At which biaxial strain in the (0001) plane does the mean nearest-neighbour distance of MgZnO2 (P3m1) reach 1.9584 Å, within 0.0010 Å? We answer this with a series of LDA calculations in VASP 6.6.1. Runs were possible at -2, -1, 0, +1 and +2 % and at no other settings, which limits the question to these points.

A first calculation at 0 % gives 1.9510 Å. The value so far was too low. Because stretching a crystal usually moves its atoms apart, the next run used +1 %, which gave 1.9578 Å. The result falls within the tolerance, which ends the search after two runs.